### Finding the pressure that gives Ru (hcp) its wanted density

For Ru (hcp), we search for the pressure that brings the density to 12.4 g/cm³, within 0.1 g/cm³. Each run uses GFN1-xTB in tblite 0.8.0. Only the settings 0, 2, 4 and 8 GPa are available for a run, and the search stays within them.

Starting at 0 GPa, we find 11.9 g/cm³.

At this point the value is too low. The next run uses 2 GPa, because pressure raises the density, and it gives 12.1 g/cm³.

The last two runs, joined by a straight line, point to about 5.0 GPa. At 4 GPa, the nearest available setting, we find 12.2 g/cm³.

Drawing a straight line through the last two results, we expect the target at about 8.0 GPa. The closest setting we can use is 8 GPa, which yields 12.4 g/cm³.

That is close enough to the target of 12.4 g/cm³, and the search ends here.